Search over biaxial strain in the (001) plane for a given volume per atom of Ge3Sn2 (Cm)

For Ge3Sn2 (Cm), we look for the biaxial strain in the (001) plane at which the volume per atom equals 28.53 Å³ within a tolerance of 0.04 Å³. The answer is found by running PET-MAD-S 1.6 calculations in UPET 0.3.1 at several settings. The settings available for runs are 0, +0.75, +1.5 and +2.25 %, and each run uses exactly one of them.

The first run, at 0 %, gives 27.75 Å³. The value so far was too low, and since stretching a crystal usually gives it more volume, the search moved to +0.75 %, which gave 28.00 Å³. A straight line through the last two runs reaches the target at about +2.34 %. The nearest available setting is +2.25 %, and the run there gives 28.51 Å³. The result falls within the tolerance around the target 28.53 Å³, which ended the search after three runs.

The table below lists every run described above in the order in which it was carried out.

```
strain (%)  volume per atom (Å³)
0                          27.75
0.75                       28.00
2.25                       28.51
```